We want to find, among 8 crystals of space group I-4m2 that contain selenium, a crystal with a maximum zone-centre phonon frequency without LO shift of 181.07 cm⁻¹, allowing 6.00 cm⁻¹ either way. The maximum zone-centre phonon frequency without LO shift is calculated for one candidate after another with PBE in GPAW 26.7.0.

The table below gives the mean atomic mass of each candidate, which we know beforehand.

```
candidate	mean atomic mass (u)
Zn2HgTe2Se	111
Zn2CdSe2S	72
MgZn2Se2S	58
Zn2HgSe2S	87
Be2HgTe2Se	92
Mg3Se2S	44
Cd2HgTe2Se	127
Sc2GeSe4	68
```

Earlier results tell us something helpful about crystals of space group I-4m2 that contain selenium: those with a higher mean atomic mass mostly have a lower maximum zone-centre phonon frequency without LO shift. We let this guide the search.

To begin, we take Mg3Se2S, which gives 343.75 cm⁻¹.

Too high. The next candidate should have a higher mean atomic mass, so we take Zn2HgSe2S, at 87 u, and get 266.38 cm⁻¹.

To bring the value down toward the target, we try Cd2HgTe2Se, with a higher mean atomic mass of 127 u. The result is 153.65 cm⁻¹.

If the mean atomic mass and the result were linked by a straight line, the target would sit at about 117 u. We choose Zn2HgTe2Se, whose mean atomic mass of 111 u is closest, and get 181.48 cm⁻¹.

This is within the tolerance of the target, so this crystal is the one we were looking for.